**The maximum atomic spin moment of FeP (Pnma) and the biaxial strain in the (001) plane needed to reach a given value**

The question for FeP (Pnma) is this: at which biaxial strain in the (001) plane does its maximum atomic spin moment come to 0.396 μB, within 0.005 μB? Calculations with PBEsol in the unnamed plane-wave code will tell us. In answering this, we are restricted to the settings at which a run can be made, namely -2, -1, 0, +1 and +2 %.

Starting at 0 %, we obtain 0.376 μB. That lies below the target. With only one run we do not yet know which way to move, so we add a run at +2 %, which yields 0.421 μB. If we draw a straight line through the last two results, it meets the target at roughly +0.9 %. We therefore run at +1 %, the closest setting available, and obtain 0.399 μB. This meets the target of 0.396 μB within the tolerance, which brings the search to an end.